We search for the biaxial strain in the (010) plane that brings the volume per atom of Zn2Ga2Au (Ccc2) to 18.00 Å³ ± 0.02 Å³, using PBE in Quantum ESPRESSO 7.5. No settings other than -1.5, -1, -0.5 and 0 % can be run.

A first calculation at 0 % returns 18.14 Å³. Because stretching a crystal usually gives it more volume, a value that is too high points to -0.5 % as the next setting. That run gives 18.05 Å³. A straight line through the two latest results crosses the target at roughly -0.78 %. With -1 % as the nearest available setting, the run gives 17.97 Å³. No available setting reaches the target of 18.00 Å³ within the tolerance. The target lies between the results at the neighbouring settings -1 % and -0.5 %, but neither is close enough. The closest is -1 %, with 17.97 Å³. A straight line between the two results reaches 18.00 Å³ at about -0.81 %.